The question for this entry: which of 12 crystals that contain cadmium has a band gap of 1.36 eV, within 0.10 eV? We calculate the band gap with r2SCAN in GPAW 26.7.0, one candidate at a time.

Below is the mean atomic mass of each candidate, known before the search starts.

| candidate | structure | mean atomic mass (u) |
|---|---|---|
| Mg2Zn5CdO8 | Cm | 38 |
| Li2CdSiS4 | I-4 | 35 |
| SrCd2As2 | P-3m1 | 92 |
| Zn2CdHg3Se6 | P3m1 | 110 |
| Al4CdO7 | C2/c | 28 |
| CdAg2HgAs2S6 | P1 | 73 |
| ZnCd3Se2S2 | Pmm2 | 78 |
| MgZnCd2Te4 | Pm | 103 |
| Cd2SeS | I2_12_12_1 | 84 |
| Cd4HgTe5 | Imm2 | 129 |
| Li2TlCd | F-43m | 83 |
| Zn9Cd | Amm2 | 70 |

Among crystals that contain cadmium, a higher mean atomic mass mostly goes with a smaller band gap, according to earlier results. This tells us where to look first.

We start with Li2CdSiS4, which gives 3.71 eV.

The result is above the target. We move to a higher mean atomic mass and pick SrCd2As2 (92 u), which gives 0.66 eV.

From the two latest results, a straight line gives a mean atomic mass of roughly 79 u. Among those left, ZnCd3Se2S2 is nearest with 78 u, and its result is 1.30 eV.

That is within the tolerance, so this is the crystal we were looking for.